Picking one of the crystals that contain hafnium by its shear modulus

Among 14 crystals that contain hafnium, we want one whose shear modulus is 75.0 GPa, within 2.0 GPa. The shear modulus comes from SevenNet-0 calculations in SevenNet 0.13.0, one crystal at a time.

We already know the volume per atom of every candidate from earlier calculations:

```
candidate	volume per atom (Å³)
Hf2SiC (Imm2)	14.675
HfTi2NbO8 (Pmmm)	11.611
HfTaC (R3m)	15.125
ZrHf2Si3O12 (P1)	16.285
HfSiGeSnO8 (I-4m2)	11.506
Hf6TiC7 (R-3m)	12.252
Hf2Sn2SeS7 (Cm)	24.150
ZrHfTiMoSi8 (P2)	15.070
Zr4Hf2P5C (P3m1)	17.394
HfTiPb2O6 (Amm2)	13.945
ZrHfTiSiO8 (P2)	12.317
ZrHfW2C4 (C2/m)	11.514
ZrHfTiNi3Sn3 (Cm)	18.720
HfNbO4 (I4_1/amd)	10.807
```

Among crystals that contain hafnium, the shear modulus is mostly lower where the volume per atom is larger. This is known from earlier results. We choose candidates with it in mind. We start with Zr4Hf2P5C. Its shear modulus comes out as 66.1 GPa. The result is too low. Next comes a crystal with a smaller volume per atom. We take ZrHf2Si3O12 (16.285 Å³) and get 24.7 GPa. The result for ZrHf2Si3O12 moved away from the target. This goes against the rule of thumb. So the volume per atom is not all that counts. We continue the search. Being too low, the value calls for a smaller volume per atom. For HfNbO4, with 10.807 Å³, the result is 73.7 GPa. So this crystal is the one we wanted. We stop.